Which of 13 crystals of space group R3m that contain germanium comes to a bulk modulus of 85.05 GPa, within 5.00 GPa? Calculations with PET-OMAD-S in UPET, made one candidate at a time, answer this.

Earlier calculations give the mean nearest-neighbour distance for every candidate, as shown below.

| candidate | mean nearest-neighbour distance (Å) |
|---|---|
| Si5Ge4Sn | 2.41 |
| GeTe | 2.84 |
| Si3Ge | 2.36 |
| TaGaGeC | 2.13 |
| Ge11Pb3 | 2.53 |
| CsGeCl3 | 2.68 |
| CsGeI3 | 3.04 |
| CsGeBr3 | 2.85 |
| Si3GeSnC3 | 1.98 |
| Si7GeC8 | 1.89 |
| Ge4SnTe2Se3 | 2.78 |
| Li2CdGe2Sn | 2.64 |
| Si3Ge11 | 2.42 |

Earlier results show a tendency among crystals of space group R3m that contain germanium: a larger mean nearest-neighbour distance mostly goes with a lower bulk modulus. This served as a guide for the choice.

1. I began with Li2CdGe2Sn, which gave 44.49 GPa.
2. With the result too low, a smaller mean nearest-neighbour distance was called for, and Si5Ge4Sn (2.41 Å) came next, giving 71.16 GPa.
3. From the last two results, a linear estimate pointed to a mean nearest-neighbour distance of about 2.29 Å. Among the remaining candidates, Si3Ge was closest, with 2.36 Å, and its result was 82.19 GPa.

The calculation for Si3Ge gave 82.19 GPa, which meets the target of 85.05 GPa.